The question is which of 9 crystals that contain nitrogen has a band gap of 1.1 eV, within 0.1 eV. The band gap is calculated for one candidate at a time with PBEsol in SIESTA. These calculations start from structures relaxed earlier with PBE. The candidates and their known mean atomic masses are:

```
candidate	mean atomic mass (u)
TaBrN (Cmmm)	92
AlBN2 (Cm)	16
Ta4NbVC2N4 (P3m1)	79
Al5InN6 (R3)	28
Sn3N4 (P6_3/m)	59
TiMoCN (R3m)	42
Al3BN4 (P3m1)	18
Sc2InN3 (P-3m1)	41
Y2Sc4GaN7 (R3m)	38
```

Earlier results for crystals that contain nitrogen show that those with a higher mean atomic mass mostly have a smaller band gap. This guides the choice of the next candidate. Sn3N4 is calculated first and gives 0.0 eV. The result is below the target. I turn to a crystal with a lower mean atomic mass, Y2Sc4GaN7 (38 u), which gives 0.1 eV. Since the value is too low, a lower mean atomic mass is needed. Al3BN4 has 18 u and gives 4.2 eV. A linear estimate from the last two results gives a mean atomic mass of about 33 u. The closest remaining candidate is Al5InN6 (28 u). Its result is 2.9 eV. Summary after four runs: the search found no crystal. With 1.1 eV as the target, the search rule and the results in hand place the wanted mean atomic mass between 28 u and 38 u, and no remaining candidate has a value there. The closest result was 0.1 eV, for Y2Sc4GaN7.